Screening crystals that contain silver for a target minimum direct gap

The aim of this search is to find which of 12 crystals that contain silver has a minimum direct gap of 2.3 eV, within 0.1 eV. The minimum direct gap is calculated for one candidate at a time with PBEsol in VASP.

For each candidate, the formation energy has been determined in earlier calculations. These values are as follows.

```
candidate,structure,formation energy (eV/atom)
Ba2LaAg5Se6,C2/m,-1.016
CuAgCl2,P-4m2,-0.404
KNaAgI3,Pmm2,-1.076
Li2AgF3,P-3m1,-2.268
Cs2CuAgO2,C2/m,-0.896
Ag2SnBr6,Fm-3m,-0.312
Cs2TiAg2Se4,P4_2/mcm,-0.949
AlAgW2O8,P2/c,-2.117
Na3Ag3As2,R-3m,-0.254
Mg2AlAgSe4,I-42m,-0.898
Ag2PtCl6,Fm-3m,-0.315
KAgSiO3,C2/c,-1.845
```

Within crystals that contain silver, earlier results suggest that the minimum direct gap is mostly smaller where the formation energy is higher. The candidates are chosen with this in mind. The first candidate is CuAgCl2, whose minimum direct gap comes out as 0.3 eV. The last result is too low, so a crystal with a lower formation energy was taken next: Li2AgF3, with a formation energy of -2.268 eV/atom. It gave 2.3 eV. This crystal meets the requirement, and the search is accordingly closed.